Selection from crystals of space group P3m1 by mean nearest-neighbour distance

Which of 12 crystals of space group P3m1 has a mean nearest-neighbour distance of 1.9200 Å, within 0.0300 Å? The mean nearest-neighbour distance is calculated with PET-OMAD-S in UPET, one candidate at a time. The table below gives the known mean atomic mass of each candidate.

\begin{tabular}{lr}
\hline
candidate & mean atomic mass (u) \\
\hline
YAl4GaN6 & 29.2 \\
Ti5NbAl2C4 & 36.2 \\
ZnCd4HgTe4Se2 & 115.3 \\
In3AsP2 & 80.2 \\
Nb2MoCN2 & 53.6 \\
AlWPC & 63.5 \\
Ti8Al2C3N3 & 32.2 \\
Hf2TiC2N & 73.8 \\
BeCd2Se3 & 78.5 \\
WMoTeO9 & 45.9 \\
InBSb2 & 92.3 \\
GaB2As3 & 52.7 \\
\hline
\end{tabular}

Among crystals of space group P3m1, those with a higher mean atomic mass have mostly had a larger mean nearest-neighbour distance in earlier results, and the search uses this as a guide.

The calculation for GaB2As3, chosen first, gives a mean nearest-neighbour distance of 2.1267 Å. With the result too high, the search turns to a lower mean atomic mass. YAl4GaN6, with 29.2 u, gives 1.9264 Å. This crystal therefore meets the criterion, and the search stops after two runs.